## Finding the biaxial strain in the (0001) plane that gives Zn2HgTe2Se (P3m1) the maximum zone-centre phonon frequency without LO shift I want

Which biaxial strain in the (0001) plane brings the maximum zone-centre phonon frequency without LO shift of Zn2HgTe2Se (P3m1) to 218.7 cm⁻¹, within 0.5 cm⁻¹, can be answered with PBEsol calculations in VASP 6.6.1, and that is what was done here. Only -3.6, -2.4, -1.2 and 0 % are available as settings for the runs.

Starting at 0 %, the calculation yields 211.6 cm⁻¹. The first run used the setting at the very end of the range, and its result was too low, so the search continued with the settings on the only side left, beginning with -1.2 %. It gave 214.3 cm⁻¹.

A straight line through the last two runs reaches the target at about -3.2 %. The nearest available setting is -3.6 %, which gives 222.1 cm⁻¹. A linear estimate from the last two results points to roughly -2.6 %. Running at -2.4 %, the nearest setting to that, gives 218.4 cm⁻¹. That falls within the tolerance, so no further runs are needed.